In this section, 9 crystals of four elements were searched for one with an effective hole mass of 0.6 mₑ to within 0.1 mₑ. The runs were made one after another with PBEsol in the unnamed code. Earlier calculations had already given the band gap for every candidate. These values are collected below.

```
candidate  structure  band gap (eV)
Ca2Ti2SO5       Fmm2            2.3
Ti2SnPbO6       I4mm            1.1
ScGaB2O6         R-3            4.5
Zr2TiSnO8       Pmma            1.9
ScAlGa2O6       C2/m            1.8
Al6SbAsP4       C222            1.1
Pb4TeSO10         Cm            1.4
Cs2BiSbO4         C2            2.3
LiYRhSb        F-43m            0.8
```

Among crystals of four elements, a larger band gap had mostly gone with a larger effective hole mass in earlier results. The choice of candidates followed this trend.

For Cs2BiSbO4, the first candidate, the effective hole mass was 3.5 mₑ. As the value was above the target, Ti2SnPbO6 was calculated next, having a smaller band gap, 1.1 eV. It gave 0.6 mₑ. With this, the crystal in question had been found, and the search concluded.